## Target density among crystals of space group Amm2

The search covers 11 crystals of space group Amm2 and looks for a density of 3.872 g/cm³ within 0.300 g/cm³. Each candidate is calculated in turn with PBEsol in VASP.

The mean atomic mass is available for all candidates beforehand:

```
candidate,mean atomic mass (u)
CdCu,88
InAg9AuBi,124
Ni2Pt4Si3,109
InFeH2S4,38
MnFeCoNi9,58
MnAlBi2O6,60
FeWSi2,74
TiNbAl3NiRu4,68
KLaZr2O6,46
Al3BAs4,49
SnPbSbCl,121
```

Within crystals of space group Amm2, candidates with a higher mean atomic mass have mostly shown a higher density in earlier results, which directs the selection.

The first candidate is MnFeCoNi9, with a density of 9.082 g/cm³.

To lower the result, KLaZr2O6 is tried, with a lower mean atomic mass of 46 u. It gives 5.401 g/cm³.

Linear estimate: mean atomic mass of about 41 u. Nearest remaining candidate: InFeH2S4 (38 u), giving 3.811 g/cm³.

This crystal is the match, found after three runs.